Target: a density of 6.20 g/cm³ for HfTi2WO8 (Cm), tolerance 0.01 g/cm³. Variable: strain along [010] under uniaxial stress. Calculations: r2SCAN in the unnamed code. The accessible settings are limited to 0, +1.5, +3 and +4.5 %.

Run 1 at 0 %: 6.34 g/cm³. The current value is too high. Since stretching a crystal usually lowers its density, the next run uses +1.5 %. It gives 6.30 g/cm³. By a linear estimate, the target lies at about +5.2 %. Running at the nearest available setting, +4.5 %, gives 6.20 g/cm³. The result meets the target of 6.20 g/cm³ within tolerance. The search ends after three runs.